The mean nearest-neighbour distance of Si3Ge (Fmm2) depends on the biaxial strain in the (100) plane, and the task is to find the setting at which it equals 2.4128 Å within 0.0010 Å. All calculations use GFN1-xTB in tblite 0.8.0. For this question, the available settings are -2, -1, 0, +1 and +2 %. Runs at any setting in between cannot be made.

The search begins at −1 %, where the result is 2.4188 Å.

Stretching a crystal usually moves its atoms apart, as is known from physics. With the current value too high, this fixes the side on which the next setting lies, and −2 % was therefore run. Its result was 2.4128 Å. With this result the target of 2.4128 Å is met within the tolerance, and the search ends.